The mean nearest-neighbour distance of Ge2TeS (Cm) is to be brought to 2.599 Å, with a tolerance of 0.001 Å, by varying the biaxial strain in the (100) plane. All values are obtained from PBEsol calculations in VASP. The settings at which a calculation may be performed are restricted to 0, +0.5, +1 and +1.5 %.

At +1 %, the calculation yields 2.596 Å. It is known that stretching a crystal usually moves its atoms apart. With the current value too low, the setting is therefore moved to +1.5 %, and 2.599 Å is obtained. This is within the tolerance, and the search is ended.